What biaxial strain in the (0001) plane brings the volume per atom of Fe3PO7 (R3m) to 12.62 Å³? We accept anything within 0.03 Å³ and find it with PBE calculations in GPAW 26.7.0. Keep in mind that runs are possible only at -2.4, -1.2, 0, +1.2 and +2.4 %, and at no other setting.

We begin at 0 %, which gives 12.31 Å³. The value so far is too low. We know that stretching a crystal usually gives it more volume, so the next setting should be on the side this points to. That is +2.4 %, and it gives 12.62 Å³. That is within the tolerance, and the search stops after two runs.